Problem: at which strain along [001] under uniaxial stress does the density of VWN2 (Imm2) reach 11.49 g/cm³, within 0.01 g/cm³? I answer this with MACE-MPA-0 calculations in MACE. Only the following settings can be computed: 0, +0.8, +1.6 and +2.4 %.

My first calculation is at +1.6 %, and the result is 11.54 g/cm³.

So far the value is too high. From physics, stretching a crystal usually lowers its density. I therefore continue with +2.4 %, and the result is 11.50 g/cm³.

This satisfies the tolerance, so no further run is needed.